# On the pressure needed for a given mean nearest-neighbour distance in Al2GaBN4 (Pm)

Calculations with r2SCAN in the unnamed code are used to find at which pressure the mean nearest-neighbour distance of Al2GaBN4 (Pm) comes to 1.7258 Å, within 0.0010 Å. Runs could be performed at 0, 3, 6 and 12 GPa and at no other settings.

The first run, at 0 GPa, gives 1.7383 Å. The value so far was too high. Since pressure usually brings the atoms closer together, the next run moved to 3 GPa, which gave 1.7317 Å.

By a linear estimate from the last two runs, the target lies at about 5.7 GPa. At 6 GPa, the nearest setting available, the value is 1.7254 Å. That result is within the tolerance, and no further runs were needed.